A search over the strain along [001] under uniaxial stress for a target transverse strain in PbTiO3 (I4/m)

Here I looked for the strain along [001] under uniaxial stress that gives PbTiO3 (I4/m) a transverse strain of −0.373 %, allowing a deviation of 0.090 %. All runs used PET-MAD-S 1.6 in UPET. Keep in mind that we can only run the calculations at -2, -1, +1 and +2 %, so the answer has to be one of those settings.

A first run at +2 % gives −0.818 %. The current result is too low, and a crystal that is stretched in one direction usually shrinks across it. Putting those two together, the next setting to try was −1 %. It gave 0.422 %.

The last two points, joined by a straight line, hit the target at about +0.9 %. The nearest setting to that is +1 %, which comes out at −0.420 %. That is close enough to −0.373 %, so no further runs were needed.